At which biaxial strain in the (001) plane does the volume per atom of Si (diamond) reach 20.40 Å³, within 0.04 Å³? This was determined with SevenNet-0 calculations in SevenNet 0.13.0. Runs are restricted to -1.2, 0, +1.2 and +2.4 %.

Starting at -1.2 %, the calculation yields 20.12 Å³.

So far the result is too low, and stretching a crystal usually gives it more volume. The search therefore moves to 0 %, where the value is 20.38 Å³. Since this is within the tolerance, no further runs are needed, and the search is complete after two runs.